The aim was to find the strain along [100] under uniaxial stress for which NiCu3 (I4/mmm) has a volume per atom of 11.190 Å³, to a tolerance of 0.004 Å³. Calculations were carried out with r2SCAN in VASP. Runs are available at -2, -1, 0, +1 and +2 % and at no other settings.

At -1 %, the initial run gave a value of 11.149 Å³.

The value obtained so far was too low. Since stretching a crystal usually gives it more volume, the next run used 0 %, which gave 11.166 Å³.

The last two results, joined by a straight line, point to about +1.4 %. A calculation at the nearest available setting, +1 %, gave 11.189 Å³.

The result is within the tolerance, and no further runs were needed. In total the search took three runs.